Finding the pressure that gives CoNi4Cu2Pt (P3m1) a target lattice parameter c

We want to find the pressure that brings the lattice parameter c of CoNi4Cu2Pt (P3m1) to 32.297 Å, give or take 0.020 Å, using PBEsol in VASP. Runs can be done at 0, 2.5, 5 and 7.5 GPa, but not at any setting in between or beyond.

We start at 2.5 GPa and get 32.490 Å. So far the value is too high. Since pressure usually shortens the lattice parameters, the next setting to try is 5 GPa, which gives 32.361 Å. The last step went the right way but not far enough, so the next run is at 7.5 GPa, further on. It gives 32.238 Å. No setting hits the target. The target of 32.297 Å lies between the results for 5 GPa and 7.5 GPa, which are neighbouring settings, but neither is close enough. The nearest is 7.5 GPa with 32.238 Å. A straight line between the two results reaches the target at about 6.3 GPa.

All runs from this study are collected in the following table, from first to last.

```
pressure (GPa)   c (Å)
2.5             32.490
5               32.361
7.5             32.238
```